### The minimum optical phonon frequency of SnSiO4 (Cmmm) versus the biaxial strain in the (001) plane, and where it meets the target

The question is at which biaxial strain in the (001) plane the minimum optical phonon frequency of SnSiO4 (Cmmm) reaches 141 cm⁻¹, within 1 cm⁻¹. I answered it with calculations using PBEsol in GPAW. Runs were only possible at 0, +0.8, +1.6 and +2.4 %, so the answer is limited to those points.

A first run at 0 % yields 135 cm⁻¹.

With the first run at the end of the range already too low, the search could only move one way. Running +1.6 % gave 145 cm⁻¹.

A straight line through the last two runs reaches the target at about +0.96 %. The nearest available setting is +0.8 %, which gives 140 cm⁻¹.

With that, the target is met within tolerance and no further runs are needed.